Calculations (PBE+D3(BJ), VASP) are used to find at which biaxial strain in the (001) plane the volume per atom of AuBr (P4_2/ncm) equals 27.6 Å³, to within 0.1 Å³. Runs are possible only at the following settings: -1.6, -0.8, 0, +0.8 and +1.6 %.

At +0.8 %, 27.4 Å³ is obtained. Because stretching a crystal usually gives it more volume, and the value obtained so far is too low, the search was moved to +1.6 %. This run gave 27.6 Å³. This falls within the tolerance, so no further settings were tried.